K (bcc): locating a target density as a function of pressure

For K (bcc), the pressure yielding a density of 1.40 g/cm³ to within 0.03 g/cm³ is sought. PBE calculations with Quantum ESPRESSO 7.5 are used for this purpose. No settings other than 0, 2, 4 and 6 GPa were available for the calculations.

The first run, at 6 GPa, gives 1.58 g/cm³. Because pressure raises the density and the current value was too high, 4 GPa was chosen for the next run, giving 1.42 g/cm³. With this value, the target of 1.40 g/cm³ is reached within the tolerance after two runs, and the search was stopped.